The goal is a band gap of 1.53 eV for Bi2TeSe2 (single layer), with a tolerance of 0.01 eV, and the setting we vary is the biaxial strain in its plane. Each run is an HSE06@PBE calculation in GPAW. One thing to keep in mind: the structures were relaxed beforehand with a different method, PBE. The set of possible runs is limited to -2, -1, 0, +1 and +2 %.

The first run, at -1 %, gives 1.68 eV. That's too high, but one run doesn't tell us which way to go, so we try 0 % next. It gives 1.61 eV.

A straight line through the last two results hits the target at roughly +1.1 %. The nearest setting to that is +1 %, which gives 1.53 eV. Since this is within the tolerance of the target value, there is no need for another run.

Putting it all together, this table shows each run in the sequence we did them.

\begin{tabular}{lr}
\hline
strain (\%) & band gap (eV) \\
\hline
-1 & 1.68 \\
0 & 1.61 \\
1 & 1.53 \\
\hline
\end{tabular}